Which share of S replaced by Se gives WMo3S8 (Imm2) the formation energy we want?

For WMo3S8 (Imm2), which share of S replaced by Se gives a formation energy of -0.565 eV/atom, within 0.020 eV/atom? I find out by running rVV10 calculations in the unnamed plane-wave code. For this exercise, runs are possible at 0, 12.5, 50, 75 and 100 % only.

At 12.5 %, the first result is -0.905 eV/atom. I am below the target and do not yet know in which direction to go. At 50 % I get -0.757 eV/atom. By a straight line through the two most recent points, the target lies at about 99 %. At 100 %, the closest setting I can use, I get -0.561 eV/atom. The result lies within the tolerance, so I am done after three runs.